Calculations with PBEsol, performed in VASP, are used to locate the share of Mg replaced by Li at which MgAg (CsCl type) has a lattice parameter c of 5.509 Å, within 0.010 Å. Calculations are available only at the following settings: 0, 33.3, 66.7 and 100 %.

The search begins at 0 %, where the result is 5.688 Å. With the extreme setting of the first run giving too high a result, every remaining candidate lay on a single side of it. Of these, 66.7 % was tried next, and the calculation returned 5.503 Å. This meets the target within the tolerance, and two runs were needed in all. An interpolation between the calculated points places the exact value of 5.509 Å near 64.5 %.